For ScNbC2 (R-3m), I searched for the biaxial strain in the (11-20) plane that brings the density to 5.908 g/cm³ ± 0.010 g/cm³. All runs used PET-OMat-S in UPET. In this setup, runs are possible only at -3, -2, -1 and 0 %.

The first run, at 0 %, gave 5.650 g/cm³. The value so far is too low. Since stretching a crystal usually lowers its density, I moved to −2 %, which gave 5.820 g/cm³. A straight line through the last two runs reaches the target at about −3.0 %. The nearest available setting is −3 %, which gave 5.907 g/cm³. The result lies within the tolerance of the target, so no further runs are needed.

The following table gives each run I performed, in the order in which it was done.

| strain (%) | density (g/cm³) |
|---|---|
| 0 | 5.650 |
| −2 | 5.820 |
| −3 | 5.907 |